For Sr2LaNbO6 (Pmm2), runs with PBEsol in the unnamed code were used to locate the biaxial strain in the (001) plane that gives a density of 4.846 g/cm³ ± 0.010 g/cm³. Calculations are available only at the following settings: -3, -1.5, 0, +1.5 and +3 %.

The search begins at 0 %, where the result is 4.882 g/cm³. As stretching a crystal usually lowers its density, and the value obtained so far was too high, the search continued with +3 %. The result was 4.815 g/cm³. A linear estimate from the last two results places the target near +1.6 %. The closest setting, +1.5 %, gives 4.840 g/cm³. The search therefore ends, having required three runs in total.

A complete list of the runs described above follows, arranged in the order of execution.

```json
[
  {"strain (%)": 0, "density (g/cm³)": 4.882},
  {"strain (%)": 3, "density (g/cm³)": 4.815},
  {"strain (%)": 1.5, "density (g/cm³)": 4.840}
]
```